To find the pressure for which the volume per atom of YAlInN3 (I4mm) is 11.2 Å³ (within 0.1 Å³), I ran a series of LDA calculations in CP2K. Only 0, 2.5, 5, 7.5 and 10 GPa can be used as settings.

The first run, at 2.5 GPa, gives 11.6 Å³. I found the value to be too high. As pressure lowers the volume per atom, the next setting to try was 5 GPa, and it gave 11.5 Å³.

A straight line through the last two runs reaches the target at about 12.5 GPa. The nearest available setting is 10 GPa, which gives 11.2 Å³. This falls within the tolerance, which ends the search after three runs.